Using PBEsol in GPAW, we searched for the share of Br replaced by Cl at which the formation energy of Cs2SnPbBr6 (P4/mmm) came to -1.53 eV/atom, within 0.01 eV/atom. Because runs were possible at 0, 16.7, 50, 83.3 and 100 % only, the search was restricted to this set of settings.

I started at 16.7 %, which gave -1.41 eV/atom.
The value was above the target. Since one run could not show the direction, a second run was made at 0 %, which gave -1.38 eV/atom.
A straight line through the last two runs reached the target at about 84 %. The nearest available setting was 83.3 %, which gave -1.50 eV/atom.
The direction was right but the step was too small. A run further on, at 100 %, gave -1.53 eV/atom.
This was within the tolerance of the target, so the search ended.

Every calculation mentioned so far is shown in the table below, listed in the order in which it was run.

| share replaced (%) | formation energy (eV/atom) |
|---|---|
| 16.7 | -1.41 |
| 0 | -1.38 |
| 83.3 | -1.50 |
| 100 | -1.53 |